At which biaxial strain in the (100) plane does the mean nearest-neighbour distance of NbVO4 (Cmmm) come to 2.0133 Å, within 0.0005 Å? We settle this by calculations with PET-OMat-S in UPET 0.3.1. Calculations are available only at the following settings: -1, -0.5, 0, +0.5 and +1 %.

At 0 %, the first run gives 2.0153 Å. With the result too high, we can rely on a simple physical fact: stretching a crystal usually moves its atoms apart. The setting that this suggests next is -1 %, and it gives 2.0107 Å. A straight line through the last two runs reaches the target at about -0.43 %. The nearest available setting is -0.5 %, which gives 2.0131 Å. That is close enough to the target of 2.0133 Å, and the search stops.